The aim is to find, among 13 crystals of space group P-4m2 that contain oxygen, one whose maximum zone-centre phonon frequency without LO shift comes to 635.75 cm⁻¹, within 2.00 cm⁻¹. I ran PBE in CP2K for one candidate at a time.

The table below lists the mean nearest-neighbour distance of each candidate, taken from earlier calculations.

```
candidate  mean nearest-neighbour distance (Å)
ScTaO4                                  2.0136
LaTaO4                                  2.1617
ScNbO4                                  2.0169
ZrHfO4                                  2.0700
HfGeO4                                  1.9559
HfTiO4                                  1.9785
ZrHf3O8                                 2.0612
LuTaO4                                  2.0725
TaAlO4                                  1.9098
ZrGeO4                                  1.9767
YTaO4                                   2.0975
TaInO4                                  2.0343
HfSnO4                                  2.0509
```

The choice of candidates follows earlier results for crystals of space group P-4m2 that contain oxygen: there, those whose mean nearest-neighbour distance is larger mostly have a maximum zone-centre phonon frequency without LO shift that is lower.

1. I started with HfTiO4, whose maximum zone-centre phonon frequency without LO shift came out as 676.04 cm⁻¹.
2. That is too high, so I moved to a crystal with a larger mean nearest-neighbour distance: ZrHfO4, at 2.0700 Å. It gave 636.84 cm⁻¹.

Since this result is within the tolerance, I stopped here. This is the crystal the search was for.